The goal is the strain along [0001] under uniaxial stress at which ZnS (P6_3mc) has a minimum direct gap of 2.00 eV, to within 0.01 eV. Each run uses PBEsol in VASP. The available settings are -1, 0, +1 and +2 %. No others can be computed.

The first run, at +1 %, gives 2.07 eV. That is too high. One run does not show which way to go, so we try -1 %. This gives 2.15 eV.

The linear estimate from the last two runs is about +2.7 %. We take +2 %, the nearest available, and obtain 2.00 eV. This meets the target, 2.00 eV, within the tolerance. The search took three runs.